## Locating the biaxial strain in the (001) plane at which PdAs2 (I4/mmm) attains a prescribed density

We ask what biaxial strain in the (001) plane brings the density of PdAs2 (I4/mmm) to 7.871 g/cm³, allowing a deviation of 0.009 g/cm³. The answer is sought through calculations with vdW-DF-cx in SIESTA 5.4.2. The search is confined to the settings -1.2, 0, +1.2 and +2.4 %, since these are the only ones at which a run can be made.

Starting at 0 %, one obtains 8.005 g/cm³.

It is known that stretching a crystal usually lowers its density. With the current value too high, this fixes the side on which the search must continue, and the run with +2.4 % returned 7.871 g/cm³. That is close enough to 7.871 g/cm³, so no further run is needed.